Tuning Ge6O (P-31m) to a wanted lattice parameter a by varying the pressure

We want the pressure at which Ge6O (P-31m) has a lattice parameter a of 5.145 Å, give or take 0.030 Å. The runs below use PET-OMat-S in UPET. The settings available are 0, 5, 10 and 20 GPa. No other values can be run.

A first calculation at 0 GPa comes out at 5.457 Å. The value so far is too high. Since pressure usually shortens the lattice parameters, the next setting to try is 5 GPa, and that gives 5.320 Å. The linear estimate through the last two runs is about 11.4 GPa. Running the nearest setting, 10 GPa, gives 5.226 Å. Right direction, not far enough yet. The run at 20 GPa gives 5.086 Å. No setting hits the target. The neighbouring settings 10 GPa and 20 GPa give results on either side of 5.145 Å, but neither is within the tolerance. The closer one is 20 GPa, with 5.086 Å. A straight line between the two results reaches 5.145 Å at about 15.8 GPa.